The pressure needed for a target volume per atom in Ti2SnPbO6 (P4/mmm)

The question for this entry: at which pressure does the volume per atom of Ti2SnPbO6 (P4/mmm) reach 11.863 Å³, within 0.010 Å³? We answer it with PBEsol calculations in Quantum ESPRESSO. The setup allows runs at 0, 1.5, 3 and 4.5 GPa and at nothing in between.

Our first setting is 0 GPa. It gives 11.954 Å³.

Our last value was too high, and since pressure lowers the volume per atom, we know where to look next. The run at 1.5 GPa gives 11.864 Å³. That meets the target of 11.863 Å³ within the tolerance, so no further runs are needed.